Selecting crystals that contain strontium by their shear modulus

Among 13 crystals that contain strontium, we searched for one with a shear modulus of 17.5 GPa to within 3.0 GPa. Each candidate was calculated in turn with SevenNet-0 as implemented in SevenNet. Previous calculations give the formation energy of all candidates. They are summarised in the table that follows.

```
candidate           formation energy (eV/atom)
SrScCu10 (P6/mmm)                      -0.0944
SrHf2PbO6 (P4/mmm)                     -2.9929
Sr2TiNbO6 (Fm-3m)                      -2.9934
Sr4IrRuO8 (C2/m)                       -2.0367
Ba2Sr2BiSb (Imm2)                      -0.8720
Sr2TeO5 (C2/c)                         -2.1566
Ba2SrZr3O9 (Pmm2)                      -3.2547
Sr2ZrRuO6 (C2/m)                       -2.5341
BaSrZrTiO6 (Pmmm)                      -3.1861
Sr2TaSnO6 (P4/mmm)                     -2.5712
BaSrHf2O6 (Fm-3m)                      -3.4080
Sr2Ca2Bi2O (Imm2)                      -1.5026
SrMgO4 (P2_1/c)                        -1.7188
```

Among crystals that contain strontium, a higher formation energy mostly goes with a lower shear modulus, according to earlier results. We use this to guide the search. We started with BaSrZrTiO6, which gave 84.7 GPa. The last result exceeded the target. We therefore moved to a higher formation energy and calculated Ba2Sr2BiSb (-0.8720 eV/atom), obtaining 8.0 GPa. The last two results define a straight line that reaches the target at a formation energy of about -1.1586 eV/atom. The nearest remaining candidate, Sr2Ca2Bi2O with -1.5026 eV/atom, gave 12.8 GPa. Drawing a straight line through the last two results gives a formation energy of about -2.1201 eV/atom for the target. We chose Sr2TeO5, at -2.1566 eV/atom, and obtained 46.6 GPa. A linear estimate from the last two results places the target near a formation energy of -1.5935 eV/atom. The closest remaining candidate is SrMgO4 (-1.7188 eV/atom), which gave 22.6 GPa. The search ended without a match. Given the results so far and the rule that guided the search, the wanted crystal should have a formation energy between -1.7188 eV/atom and -1.5026 eV/atom. None of the untried candidates falls within this interval. The closest result was that of Sr2Ca2Bi2O, at 12.8 GPa.